Effect of biaxial strain in the (100) plane on the mean nearest-neighbour distance of Sr2CuWO6 (I4/m)

The biaxial strain in the (100) plane at which Sr2CuWO6 (I4/m) attains a mean nearest-neighbour distance of 2.1031 Å, within 0.0008 Å, is sought through calculations with CHGNet 0.3.0 in the chgnet package. The computed data cover only the settings -1.5, -0.75, 0, +0.75 and +1.5 %.

A first calculation at 0 % yields 2.0992 Å. The result is too low, and because stretching a crystal usually moves its atoms apart, the correction points toward +1.5 %. The run there gives 2.1033 Å. As this lies within the tolerance, no further runs are needed. The search took two runs. Interpolation between the runs places the exact value of 2.1031 Å at about +1.427 %.